The task: find one of 11 films with (001) faces that contain tellurium whose work function is 2.9 eV, within 0.1 eV. We calculate candidates one by one with PBE in VASP.

Here is the mean nearest-neighbour distance of each candidate, as known from earlier calculations.

| candidate | crystal structure | film | mean nearest-neighbour distance (Å) |
|---|---|---|---|
| Ga2In3Te3Se2(001) | C2/m | 13.5 Å | 2.76 |
| Te(001) | Pm-3m | 6.4 Å | 3.16 |
| LaCe2Te3(001) | – | 10 Å, Ce at the surface | 3.14 |
| Ag2Te(001) | P2_1/c | 11.6 Å | 2.81 |
| LaY2Te3(001) | – | 10 Å, Y at the surface | 3.08 |
| SnTeS(001) | F-43m | 11.3 Å | 2.70 |
| Ti3Te4(001) | C2/m | 6.2 Å | 2.64 |
| PdTeSe(001) | C2/m | 17.3 Å | 2.58 |
| MnTe2(001) | Pa-3 | 6.4 Å | 2.71 |
| LaTe(001) | rock salt | 13.0 Å | 3.21 |
| PdTe2(001) | Pa-3 | 10.0 Å | 2.73 |

For films with (001) faces that contain tellurium, earlier results link the two properties: when the mean nearest-neighbour distance is larger, the work function is mostly smaller. We choose candidates with this in mind. First we calculate Ga2In3Te3Se2(001). We get 4.2 eV. Above the target. Next comes LaCe2Te3(001), with a larger mean nearest-neighbour distance of 3.14 Å. It gives 2.8 eV. That matches the target of 2.9 eV, and we stop here after two runs.